### Screening crystals of three elements by shear modulus

We want a crystal with a shear modulus of 242 GPa, to within 2 GPa, from a list of 13 crystals of three elements. The calculations, with PET-MAD-S 1.6 in UPET, go one candidate at a time.

For each of the candidates, the mean nearest-neighbour distance is known from previous calculations:

```
candidate          mean nearest-neighbour distance (Å)
LiAg5Pb2 (Pm)                                    2.927
Si14GeSn (Amm2)                                  2.369
Si3Ge5Sn2 (I-4m2)                                2.469
GaIn4P5 (R3m)                                    2.493
BaLiBi (P-6m2)                                   3.135
TaNb3W4 (Cmmm)                                   2.751
In4TeS3 (C2/m)                                   2.581
Ga5As4P (I-4m2)                                  2.432
GaB4N5 (R3m)                                     1.571
In5SbP4 (Imm2)                                   2.582
Li8SnO6 (P6_3cm)                                 1.943
Mg8Si3Ge (Pm-3m)                                 2.743
MgZn3Se4 (I-42m)                                 2.470
```

Previous results for crystals of three elements point to a pattern. Those with a larger mean nearest-neighbour distance tend to have a lower shear modulus, and this pattern steers the search.

1. The first candidate is MgZn3Se4, whose shear modulus comes out at 26 GPa.
2. This is too low, so the next candidate should have a smaller mean nearest-neighbour distance: GaB4N5, with 1.571 Å. It gives 241 GPa.

The value now falls within the accepted range around the target, so this is the crystal the search was after.